Of 8 films that contain carbon, I want the one whose electron affinity is 2.3 eV, within 0.1 eV. Calculations with PBE in ABINIT 10.8.3 are done for one candidate at a time. Earlier calculations provide the band gap for all candidates, listed here.

| candidate | crystal structure | film | band gap (eV) |
|---|---|---|---|
| CaSc2CO2(100) | I4/mmm | 3.9 Å | 0.5 |
| SiC(10-10) | wurtzite | 13.4 Å, H-capped | 2.6 |
| Al4C3(10-11) | R-3m | 11.5 Å | 1.5 |
| KCaCO3F(11-20) | P-6m2 | 5.2 Å | 3.9 |
| HfC(0001) | P6_3/mmc | 9.3 Å | 0.5 |
| Al2CO(11-20) | P-6m2 | 10.4 Å | 2.3 |
| SiSnC2(11-20) | R3m | 5.0 Å | 0.2 |
| ZrSiC2(10-10) | P6_3mc | 8.8 Å | 0.5 |

The choice is guided by earlier results for films that contain carbon. In these, crystals with a larger band gap mostly have a smaller electron affinity.

KCaCO3F(11-20) is calculated first and gives 1.7 eV. Below target. The next choice is SiC(10-10), with a smaller band gap of 2.6 eV, giving 2.3 eV. With this, the crystal that meets the target of 2.3 eV is found, and the search ends.